# Finding the strain along [0001] under uniaxial stress that gives AlGa3In3Sb7 (R3m) a chosen mean nearest-neighbour distance

For AlGa3In3Sb7 (R3m), we want to find the strain along [0001] under uniaxial stress at which the mean nearest-neighbour distance comes to 2.707 Å, within 0.001 Å. We answer this with calculations using PBE in VASP 6.6.1. Before we look for an answer, keep in mind that calculations can only be run at a fixed set of settings, namely -3, -2, -1 and 0 %.

We begin at 0 %. This first run gives 2.731 Å. At this point the result is too high. Here a basic fact helps us: stretching a crystal usually moves its atoms apart. Following it, we choose −2 % for the next run and obtain 2.714 Å.

If we draw a straight line through the last two results, it meets the target at roughly −2.8 %. We take the closest available setting, −3 %, and get 2.707 Å. We have reached 2.707 Å within the tolerance, and the search ends here.